**Cu2SiSe3 (Cc): finding the biaxial strain in the (100) plane that gives the wanted median optical transition energy**

Which biaxial strain in the (100) plane brings the median optical transition energy of Cu2SiSe3 (Cc) to 4.707 eV, give or take 0.030 eV? The calculations below, done with r2SCAN (shifted to the HSE06 gap) in VASP 6.6.1, settle it. Settings other than 0, +1.5, +3 and +4.5 % could not be run, so only those values are covered.

I began at 0 % and got 4.899 eV. With the first run at the end of the range already too high, the search could only move one way. Running +1.5 % gave 4.769 eV. Still short of the target after a step the right way, so the run goes on to +3 %. It gives 4.599 eV. No setting hits the target. The target of 4.707 eV lies between the results for +1.5 % and +3 %, two neighbouring settings, but neither is within tolerance. The closest is +1.5 % at 4.769 eV, and a straight line between the two results reaches the target at about +2.0 %.